**Exercise: choosing among crystals of four elements by elastic constant C13**

Among 11 crystals of four elements, we seek an elastic constant C13 of 33.6 GPa, within 4.0 GPa. Each trial is one MACE-MPA-0+D3(BJ) calculation in MACE.

Below, mean nearest-neighbour distance for each candidate, taken from earlier calculations.

\begin{tabular}{lr}
\hline
candidate & mean nearest-neighbour distance (Å) \\
\hline
Mg2SiGeN4 (I-4) & 1.85 \\
ZrTiSe2S2 (P3m1) & 2.53 \\
LuScAl2O6 (R3) & 1.93 \\
Zn2Cd2TeSe3 (R3m) & 2.55 \\
InCdSbS (R3m) & 2.62 \\
AlFeBi2O6 (R3) & 2.02 \\
Sr2HfSnO6 (P4/m) & 2.18 \\
Y2GaInO6 (R3) & 2.09 \\
AgBiSbI (R3m) & 2.95 \\
ScAlIn2N4 (P-42m) & 2.00 \\
Na2InAgO2 (I4mm) & 2.13 \\
\hline
\end{tabular}

Use the trend found earlier for crystals of four elements: a larger mean nearest-neighbour distance mostly means a lower elastic constant C13.

The first candidate is Y2GaInO6, with an elastic constant C13 of 109.0 GPa. The result is above the target, so we move to a larger mean nearest-neighbour distance and take InCdSbS, at 2.62 Å. Result: 32.5 GPa. This crystal meets the tolerance and ends the search.